The question for MoS2 (P6_3/mmc) is which pressure gives a minimum optical phonon frequency of 33.04 cm⁻¹ within 0.80 cm⁻¹. Runs with rev-vdW-DF2 in VASP settle it. The setting can take the values 0, 1.5, 3 and 4.5 GPa, and runs at intermediate settings are not possible.

At 4.5 GPa, the first result is 48.11 cm⁻¹. Run one was made at the edge of the available settings. Its value was too high, which leaves settings on one side only. Setting 1.5 GPa comes next and gives 39.05 cm⁻¹. From the last two runs, a linear estimate gives −0.5 GPa. At 0 GPa, the closest available setting, the result is 33.02 cm⁻¹. That meets the target of 33.04 cm⁻¹ within the tolerance. The search ends after three runs.